We want the thickness of a film with (100) faces at which Na3AsSe4 (P-42_1c) has a minimum direct gap of 0.791 eV, with a tolerance of 0.030 eV. Each run is a PBE calculation in GPAW. Runs can be done at 7.4, 11.1, 14.8 and 18.6 Å, and at no other setting.

Starting at 7.4 Å, the calculation gives 1.544 eV. The result of the first run, made at the edge of the range of settings, was above the target. This leaves settings on one side only. Of these, 14.8 Å is run next, with the result 0.791 eV. The result meets the target of 0.791 eV within the tolerance. The search stops here.